## CsAlTeSe (Fmmm): which strain along [010] under uniaxial stress gave the band gap we were after

The question was at which strain along [010] under uniaxial stress the band gap of CsAlTeSe (Fmmm) would reach 2.640 eV, within 0.008 eV, and we answered it with SCAN calculations in VASP. The structures we used had already been relaxed with PBE, a different method from the one used here. Only the settings -1.5, 0, +1.5 and +3 % are admissible for the calculations.

At 0 %, the starting point, the calculation gave 2.539 eV. The value so far was too low. One point could not tell us the direction, so a second run at +3 % was needed, and it gave 2.637 eV. That fell inside the tolerance, and we were done after two runs.